Target: a maximum atomic spin moment of 1.940 μB ± 0.005 μB for CrN (I4/mmm). Parameter varied: pressure. Method: PBEsol, Elk. The available settings are limited to 0, 2.5, 5 and 10 GPa, and each run uses one of these.

First setting: 0 GPa. Result: 1.966 μB.

The first run used an end setting of the range and its result was too high, so only settings on one side remain. The next is 2.5 GPa, which gives 1.940 μB. The result agrees with the target of 1.940 μB to within the tolerance, so the search is complete after two runs.